The bulk modulus is calculated with r2SCAN in GPAW 26.7.0 for one candidate at a time, until one of 13 crystals that contain yttrium gives 78 GPa within 5 GPa.

The table below lists the formation energy of every candidate, as obtained in earlier calculations.

| candidate | formation energy (eV/atom) |
|---|---|
| YSn3 (Cu3Au type) | −0.41 |
| YIn3 (Cu3Au type) | −0.55 |
| YN (rock salt) | −1.99 |
| SrYPb6 (Fm-3m) | −0.43 |
| YTe (rock salt) | −1.54 |
| YPtBi (half-Heusler) | −1.19 |
| YSe (zinc blende) | −1.61 |
| YAl3 (Cu3Au type) | −0.45 |
| YS (rock salt) | −2.31 |
| YGa3 (Cu3Au type) | −0.57 |
| YPtSb (half-Heusler) | −1.37 |
| YB2 (P6/mmm) | −0.64 |
| YAl2 (cubic Laves) | −0.60 |

In choosing among the candidates, use is made of the observation that, for crystals that contain yttrium, a higher formation energy mostly goes with a lower bulk modulus.

SrYPb6 is calculated first, giving 46 GPa.

Since the value is too low, YPtBi is calculated next for its lower formation energy of −1.19 eV/atom. The result is 97 GPa.

Since the value is too high, YB2 is calculated next for its higher formation energy of −0.64 eV/atom. The result is 168 GPa.

The result for YB2 moved away from the target, against the rule of thumb, so the formation energy is not all that counts. The search is continued. Since the value is too high, YAl3 is calculated next for its higher formation energy of −0.45 eV/atom. The result is 82 GPa.

The target of 78 GPa is met by YAl3 at 82 GPa after four runs.